I want to know at which biaxial strain in the (001) plane the volume per atom of SiGe (zinc blende) comes to 22.20 Å³, within 0.03 Å³. To find out, I run PET-OMat-S calculations in UPET. I can only run the calculation at the following settings: -1, -0.5, 0, +0.5 and +1 %.

The first run, at −1 %, gives 21.66 Å³.

My result is too low at this point. Since stretching a crystal usually gives it more volume, the next setting should be 0 %. It gives 21.95 Å³.

A straight line through the last two runs reaches the target at about +0.86 %. The nearest setting available is +1 %, which gives 22.22 Å³.

With this I have reached 22.20 Å³ within the tolerance, after three runs in all.